Finding the strain along [0001] under uniaxial stress at which CdHgSeS (P3m1) reaches a target mean nearest-neighbour distance

We look for the strain along [0001] under uniaxial stress at which CdHgSeS (P3m1) has a mean nearest-neighbour distance of 2.5577 Å. A difference of 0.0006 Å is allowed. The runs use PBEsol in VASP 6.6.1. We can only run the calculation at -1.6, -0.8, 0, +0.8 and +1.6 %. No other settings are available.

Our first calculation is at +0.8 %. It yields 2.5663 Å. From physics we know that stretching a crystal usually moves its atoms apart. The current value is too high, so we move to 0 %. The result is 2.5631 Å. The linear estimate from the last two runs is about -1.35 %. The closest setting we can use is -1.6 %. There the result is 2.5575 Å. The result at -1.6 %, 2.5575 Å, lies within the tolerance. We stop after three runs.